### Finding the share of Ga replaced by Al that gives InGaZnO4 (R3m) a chosen lattice parameter a

Our question: at what share of Ga replaced by Al does the lattice parameter a of InGaZnO4 (R3m) reach 3.3598 Å, within 0.0030 Å? We answer it with PBE calculations in VASP. Runs are possible at 0, 33.3, 66.7 and 100 %, and at no other setting.

Our starting point is 33.3 %. There the value is 3.3387 Å. Too low. We need a second point to see which way the value moves. At 0 % it is 3.3607 Å. The search ends here. 3.3607 Å at 0 % meets the target of 3.3598 Å. For the exact target of 3.3598 Å, interpolation between the runs gives about 1.4 %.